# Screening crystals that contain selenium by maximum zone-centre phonon frequency without LO shift

We want to find, among 10 crystals that contain selenium, one with a maximum zone-centre phonon frequency without LO shift of 370.2 cm⁻¹ give or take 30.0 cm⁻¹. Each candidate is calculated in turn using MACE 0.3.16 with MACE-MPA-0.

For every candidate the mean atomic mass is known in advance, as shown here.

| candidate | structure | mean atomic mass (u) |
|---|---|---|
| NbCrSe4 | Cmmm | 76.80 |
| TaSbSe4 | Cmmm | 103.10 |
| MgCd5Se3S3 | Pm | 76.62 |
| Ni2SeS | R-3m | 57.10 |
| Nb2Se5 | Pbam | 82.95 |
| Pb4Te2SeS | P2/m | 149.38 |
| KInSeO | Pmm2 | 62.22 |
| Mg3Cd5SeS7 | P3m1 | 58.65 |
| Zn2Fe6SeC | P4/mmm | 55.68 |
| CuSeCN | P6_3mc | 42.13 |

In earlier results for crystals that contain selenium, the maximum zone-centre phonon frequency without LO shift was mostly lower where the mean atomic mass was higher. We use that to pick the next candidate.

First up is NbCrSe4. The calculation gives a maximum zone-centre phonon frequency without LO shift of 215.2 cm⁻¹. Too low, so we pick a candidate with a lower mean atomic mass. KInSeO has 62.22 u and gives 370.3 cm⁻¹. That meets the target: KInSeO gives 370.3 cm⁻¹. The search took two runs.